## VGa (Cmcm): finding the right biaxial strain in the (001) plane for a target Fermi velocity

Task: tune the biaxial strain in the (001) plane until VGa (Cmcm) has a Fermi velocity of 2.832 ×10⁵ m/s, within 0.010 ×10⁵ m/s. All runs are LDA in GPAW 26.7.0. The available settings are limited to -1.5, -0.75, 0, +0.75 and +1.5 %, and the answer must be sought among these.

At 0 % the first run comes out at 2.767 ×10⁵ m/s. That falls short, but one run isn't enough to pick a direction. At -1.5 % we get 2.891 ×10⁵ m/s. A straight line through the last two runs hits the target at about -0.79 %. The nearest available setting is -0.75 %, which gives 2.827 ×10⁵ m/s. This falls within the tolerance of the target, and the search ends after three runs.